Among 10 crystals of the Cu3Au type, which one reaches a density of 19.19 g/cm³, within 0.50 g/cm³? Candidates are calculated one by one with optB86b-vdW in VASP. The table lists the known mean atomic mass for each candidate.

```
candidate  mean atomic mass (u)
TaW3                     183.12
Rh3Ru                    102.45
Co3Pt                     92.97
YSn3                     111.26
ScIn3                     97.35
ScGa3                     63.53
ScAl3                     31.48
Cu3Pd                     74.26
LuIn3                    129.86
LuPt3                    190.05
```

The choice is guided by a trend seen in earlier results for crystals of the Cu3Au type: a higher mean atomic mass mostly goes with a higher density. A first run on TaW3 yields 18.13 g/cm³. Since the result is below the target, I picked LuPt3, with a higher mean atomic mass of 190.05 u, and got 18.91 g/cm³. It falls within the tolerance, so the crystal has been found.